## Search among crystals that contain manganese for a given formation energy

Which of 15 crystals that contain manganese has a formation energy within 0.09 eV/atom of -1.74 eV/atom? Candidates are calculated one by one with PBEsol in Quantum ESPRESSO. The mean atomic mass is already known for every candidate and is listed below.

```
candidate           mean atomic mass (u)
Mn3Fe2Ni4Pt3 (Pm)                  91.38
CaMnS2 (R3m)                       39.78
MnAl2ReSn2 (P-4m2)                 88.76
V2MnNi (P4/mmm)                    53.88
BaSrMn2O6 (P4/mmm)                 43.08
Mn6In2CN (P4/mmm)                  58.53
Ba3Sr3Mn2N6 (P-6)                  62.05
Ca3MnReO7 (I4mm)                   39.45
Ti2MnCoO6 (R3)                     30.56
Mn3WO6 (R3)                        44.46
Mn2Re2O7 (Fd-3m)                   54.03
MnS2 (Pnnm)                        39.69
KLiMn3O6 (C2)                      27.90
MnFeNi5Ru (Pmm2)                   63.16
MnCoSi (Pnma)                      47.32
```

Among crystals that contain manganese, a higher mean atomic mass has mostly gone with a higher formation energy in earlier results. The choice of candidates follows this trend. The first calculation, for Ca3MnReO7, yields a formation energy of -2.40 eV/atom. Since the value is below the target, a crystal with a higher mean atomic mass is chosen next. This is V2MnNi (53.88 u), which gives -0.15 eV/atom. Fitting a straight line to the last two points gives a target mean atomic mass near 43.68 u. BaSrMn2O6, with 43.08 u, is the nearest candidate left and gives -2.29 eV/atom. Joining the two most recent results by a straight line indicates a mean atomic mass of about 45.86 u. Among those left, Mn3WO6 (44.46 u) lies nearest and gives -1.72 eV/atom. The value falls inside the tolerance. This is the crystal the search was for.